This search concerns Ge2N2O (Cmc2_1) and its volume per atom. The target is 14.12 Å³, with a tolerance of 0.02 Å³. The setting to vary is the biaxial strain in the (001) plane, and the runs use PBEsol in Quantum ESPRESSO 7.5. We can run calculations at the following settings only: -0.5, 0, +0.5 and +1 %.

We begin with a run at -0.5 %. This gives 13.74 Å³. The current value is too low. From physics, stretching a crystal usually gives it more volume. The search therefore moves to +0.5 %. This run gives 13.99 Å³.

By a linear estimate, the target lies at about +1.02 %. We take the nearest available setting, +1 %. The result is 14.11 Å³. This is within the tolerance of the target. The search stops here.